At which share of Si replaced by Ge does the maximum zone-centre vibration frequency of Si3Sn (P3m1) reach 362.09 cm⁻¹, within 2.00 cm⁻¹? PET-OMat-S calculations in UPET are used to find out. The accessible settings are limited to 0, 33.3, 66.7 and 100 %.

A first calculation at 0 % returns 443.77 cm⁻¹. Since the first run, at the extreme setting, came out too high, the search can only move in one direction. 33.3 % comes next and gives 368.25 cm⁻¹. The direction is right, so the search continues further, to 66.7 %, and obtains 357.05 cm⁻¹. The search ends without a match. The results at 33.3 % and 66.7 %, which are neighbours among the available settings, bracket 362.09 cm⁻¹, yet both fall outside the tolerance. 66.7 % comes closest, at 357.05 cm⁻¹. Linear interpolation puts the target near 52 %.